**Determination of the biaxial strain in the (010) plane that yields a prescribed density in CdSnO3 (C2/m)**

A sequence of runs with MACE-MPA-0 in MACE is carried out to identify the biaxial strain in the (010) plane at which the density of CdSnO3 (C2/m) equals 6.46 g/cm³ within 0.02 g/cm³. The settings considered here are restricted to -3, -2, -1 and 0 %.

At 0 %, a value of 6.40 g/cm³ is obtained. It is known that stretching a crystal usually lowers its density. With the current value too low, the calculation was therefore repeated at -2 %, which yielded 6.58 g/cm³. A straight line through the last two runs reaches the target at about -0.7 %. The nearest available setting, -1 %, gives 6.49 g/cm³. Between the neighbouring settings -1 % and 0 %, the computed values pass the target of 6.46 g/cm³, but neither is within the tolerance. The smallest deviation is found for -1 %, at 6.49 g/cm³. Interpolating linearly between the two gives an estimate of about -0.7 % for the target.